## Finding the biaxial strain in the (10-10) plane that gives Zr (hcp) a target volume per atom

For Zr (hcp), the biaxial strain in the (10-10) plane is varied until the volume per atom comes to 23.87 Å³ within 0.06 Å³. Runs use LAMMPS with EAM. Runs are possible only at -3, -1.5, 0, +1.5 and +3 %.

The first run, at 0 %, gives 23.40 Å³. The current value is too low. Since stretching a crystal usually gives it more volume, the next run uses +3 %, which gives 23.91 Å³.

With this result inside the tolerance, the search for 23.87 Å³ is complete. By interpolation, the setting for exactly 23.87 Å³ is about +2.76 %.